# Finding the biaxial strain in the (0001) plane that gives WSe2 (P6_3/mmc) the wanted strain normal to the plane

The aim is to locate the biaxial strain in the (0001) plane for which WSe2 (P6_3/mmc) has a strain normal to the plane of 0.806 %, accurate to 0.090 %, and tblite calculations at the GFN1-xTB level serve this purpose. Because runs can be performed only at -3, -1.5, +1.5 and +3 %, the discussion that follows is confined to these settings.

The search begins at +3 %, where the result is -0.896 %.
The result so far was too low, and since a crystal that is stretched in a plane usually gets thinner across it, the next run used +1.5 %, which gave -0.434 %.
The last two results, joined by a straight line, point to a setting of about -2.5 %. The nearest one, -3 %, gives 0.824 %.
The result is therefore close enough to the target, and the search concluded after three runs.